## Reaching a set volume per atom in PtTe2 (P-3m1) by adjusting the uniaxial strain along z

This section searches for the uniaxial strain along z at which PtTe2 (P-3m1) has a volume per atom of 23.89 Å³, within 0.05 Å³. The runs use PBE+D3(BJ) in the unnamed plane-wave code. At present, the runs are limited to -2.5, -1.5, -1, -0.5, 0, +0.5, +1, +1.5, +2 and +3 %.

The first run, at 0 %, gives 24.17 Å³.

The value so far is too high. Since stretching a crystal usually gives it more volume, the next run uses -0.5 %, which gives 24.04 Å³.

By a linear estimate from the last two runs, the target lies at about -1.08 %. Running at -1 %, the nearest available setting, gives 23.92 Å³.

With the target of 23.89 Å³ met within the tolerance, the search ends.

For reference, the runs described above appear in the following table in the sequence in which they were performed.

```
strain (%)  volume per atom (Å³)
0                          24.17
-0.5                       24.04
-1                         23.92
```